Calculations with PET-OMAD-S, performed in UPET, are used to determine the share of Lu replaced by Hf at which the volume per atom of LuB2 (P6/mmm) equals 9.78 Å³ to within 0.06 Å³. Within this study, a crystal can be evaluated at 0, 33.3, 66.7 and 100 % only.

The initial setting is 0 %. This gives 10.92 Å³. The first run used the extreme setting, and the value it gave is too high. Only settings on one side of the range remain, so 33.3 % is tried next. It gives 10.31 Å³. According to a linear estimate based on the last two runs, the target should be met at about 62 %. At 66.7 %, the nearest setting that can be used, the result is 10.05 Å³.

The previous step went the right way without going far enough. A run at 100 %, beyond it, yields 9.76 Å³. The target of 9.78 Å³ is thereby met within the tolerance, and the search stops here. Interpolated between the runs, the setting that gives exactly 9.78 Å³ lies near 97.7 %.

The complete set of runs, arranged in the order in which they were made, is given in the table below.

```
share replaced (%)  volume per atom (Å³)
0                                  10.92
33.3                               10.31
66.7                               10.05
100                                 9.76
```